### Finding the share of Ge replaced by Si that gives Ge2Sn3 (Cm) a target volume per atom

At which share of Ge replaced by Si does the volume per atom of Ge2Sn3 (Cm) come to 28.4 Å³, within 0.1 Å³? To answer this, PBEsol calculations are run in GPAW 26.7.0 at several settings. Only the settings 0, 25, 50, 87.5 and 100 % can be computed.

A first run is made at 87.5 %. It gives 28.6 Å³. The value is too high. Since one run alone does not tell which direction lowers it, a second run follows at 100 %, giving 28.4 Å³. This value matches 28.4 Å³ within the tolerance, which ends the search.